Dependence of the Fermi velocity of AlCu3 (Fm-3m) on pressure

This entry determines the pressure at which the Fermi velocity of AlCu3 (Fm-3m) reaches 12.431 ×10⁵ m/s, within 0.010 ×10⁵ m/s, using r2SCAN calculations in the unnamed code. Runs exist for 0, 5, 10, 15 and 20 GPa only.

The first run, at 15 GPa, gives 12.359 ×10⁵ m/s. The result falls short of the target. To find the direction, a second run follows at 20 GPa and yields 12.424 ×10⁵ m/s. With that, the result lies within the tolerance, and the search stops after two runs.